Finding a crystal with a target band gap among crystals of space group I-4m2

The task is to find, among 13 crystals of space group I-4m2, a crystal with a band gap of 2.29 eV within 0.20 eV. We calculate one candidate after another with PBE, using ABINIT 10.8.3. Each candidate's formation energy is known from earlier calculations. The values are as follows.

```
candidate    formation energy (eV/atom)
NbAlSi2O8                        −2.624
HfGeO4                           −2.448
ZrTiSiSnO8                       −2.435
Al5Sb3As2                        −0.273
Mg5TeSe2S2                       −1.227
GeBi2Te2Se2                      −0.124
Zn3Te2S                          −0.531
In5Sb3As2                        −0.142
Al5As2N3                         −0.722
In5As2P3                         −0.229
Zn4BeS5                          −0.846
ZrHfSi2O8                        −3.125
Y2AsPO8                          −2.675
```

For crystals of space group I-4m2, earlier results link a higher formation energy to a smaller band gap in most cases, and this guides the choice.

1. The search opens with GeBi2Te2Se2, which gives 0.00 eV.
2. This is below the target, so we pick a crystal with a lower formation energy next: Mg5TeSe2S2, with a formation energy of −1.227 eV/atom. It gives 1.83 eV.
3. The value falls short of the target. We therefore try HfGeO4, which has a lower formation energy of −2.448 eV/atom, and obtain 2.80 eV.
4. Because the result is too high, we move to a higher formation energy and choose ZrTiSiSnO8 (−2.435 eV/atom). Its result is 2.45 eV.

The search stops here, after four runs, because this crystal meets the target closely enough.